Which of 11 films that contain strontium has an ionisation energy of 1.57 eV, within 0.10 eV, is determined with PBE in CP2K, the ionisation energy being calculated for one candidate at a time.

Earlier calculations give the following values of the band gap for the candidates.

```
candidate        crystal structure                     film  band gap (eV)
SrTe(110)                rock salt                    9.4 Å           1.52
SrBrF(100)                  P4/nmm                    8.3 Å           4.28
BaSrSn2S4(010)                   –  12 Å, Sr at the surface           1.74
SrHfO3(100)                 I4/mcm                    5.8 Å           3.59
SrCa2Br2F4(110)                  –  10 Å, Br at the surface           4.28
Sr2PdO3(100)                  Immm                    3.6 Å           0.54
SrHfCO(11-20)                  R3m                    3.4 Å           0.70
SrTe2(001)                    Pa-3                    7.9 Å           1.53
SrI2(001)                     Pnma                    4.3 Å           3.51
Sr2Ca2H7F(010)                   –   14 Å, F at the surface           3.06
Sr2Cl3F(010)                     –   13 Å, F at the surface           5.01
```

For films that contain strontium, a larger band gap has mostly been found together with a higher ionisation energy. The next candidate is chosen on this basis.

The first candidate is SrHfCO(11-20), for which an ionisation energy of 2.78 eV is obtained. This is too high, so a crystal with a smaller band gap is taken next: Sr2PdO3(100), with 0.54 eV. It gives 1.60 eV. This crystal is therefore the one sought, and the search is ended.